Let us ask at what strain along [1-100] under uniaxial stress the band gap of ZnCdSe2 (P3m1) equals 0.61 eV, allowing a tolerance of 0.01 eV. The answer comes from calculations with PBEsol, made in VASP. For this question the available settings are -3, -2, -1 and 0 %, and the answer must be drawn from among them.

The search starts at 0 %, where the calculation gives 0.64 eV. The first run used a setting at one end of the available range, and its value came out too high. Only the settings on one side of it therefore remain, and the next is -2 %, which gives 0.58 eV. A linear estimate from the last two runs places the target near -1.0 %. We take the nearest available setting, -1 %, and obtain 0.61 eV. That is within the tolerance. The answer is -1 %, with a value of 0.61 eV, found after three runs.